Target: a band gap of 1.89 eV, within 0.10 eV. Candidates: 9 crystals of space group P3m1 that contain sulfur. Method: PBE0@PBE in GPAW, one crystal per run. Before these calculations, all structures had been relaxed with PBE.

The mean atomic mass is already known for every candidate and is listed below.

| candidate | mean atomic mass (u) |
|---|---|
| Zn5CdS6 | 52.6 |
| CaBe2CS | 20.4 |
| MgCdS2 | 50.2 |
| Mg2BeSeS2 | 33.5 |
| Mg3Se2S | 43.8 |
| Cd2HgSeS2 | 94.8 |
| Zn3TeSeS | 72.5 |
| Cd3HgSeS3 | 89.1 |
| KNa2Nb3S9 | 43.5 |

Among crystals of space group P3m1 that contain sulfur, a higher mean atomic mass has mostly gone with a smaller band gap in earlier results, and this guides which candidate to try next. The first candidate is Mg3Se2S, and its band gap comes out at 4.21 eV. Too high. We move to a crystal with a higher mean atomic mass, namely Cd3HgSeS3 (89.1 u), which gives 1.59 eV. The result falls short, so we pick Zn3TeSeS, with a lower mean atomic mass of 72.5 u. Its result is 1.86 eV. That meets the requirement, and this crystal is the one the search was after. The search took three runs.